**The biaxial strain in the (001) plane required for a target mean nearest-neighbour distance in LiAu3 (I4/mmm)**

To locate the biaxial strain in the (001) plane that brings the mean nearest-neighbour distance of LiAu3 (I4/mmm) to 2.889 Å (tolerance 0.003 Å), we carried out a series of PBE calculations with VASP. Calculations are available only at the following settings: 0, +0.75, +1.5 and +2.25 %.

An initial calculation at 0 % yields 2.834 Å. It is known that stretching a crystal usually moves its atoms apart. As the value so far was too low, the search moved to +1.5 %, where the result was 2.876 Å. A straight line through the last two runs reaches the target at about +1.96 %. The nearest available setting, +2.25 %, gives 2.888 Å. This agrees with the target of 2.889 Å within the tolerance, and the search ends after three runs.